Here the question is which of 13 crystals of three elements has a transverse speed of sound of 2.2 km/s, within 0.1 km/s. To answer it, I calculate the transverse speed of sound with SG4 in VASP, one crystal at a time.

The mean atomic mass of each candidate is already known and is listed below.

```
candidate                  mean atomic mass (u)
Ga2In5As7 (R3m)                            88.4
BaZrO3 (cubic perovskite)                  55.3
Sc2AlGa (P4/mmm)                           46.7
CaGeO3 (cubic perovskite)                  32.1
SrGeO3 (cubic perovskite)                  41.6
Ga2In5Sb7 (R3m)                           111.8
MgBe7C4 (P-43m)                            11.3
AlIn3O4 (Amm2)                             54.4
Ca2MgO3 (P-3m1)                            25.4
MgGa2O4 (spinel)                           32.5
HfCdN2 (I4_1/amd)                          79.7
Ga2TeSe2 (I4_1md)                          85.0
In2SbAs (Pmm2)                            106.6
```

Earlier results on crystals of three elements link a higher mean atomic mass to a lower transverse speed of sound in most cases, and I rely on that when picking candidates. I begin the search with BaZrO3 and obtain a transverse speed of sound of 3.9 km/s. Too high, so the next candidate should have a higher mean atomic mass. I pick Ga2In5As7, with 88.4 u, which gives 2.2 km/s. This is the crystal I was looking for, so the search ends here.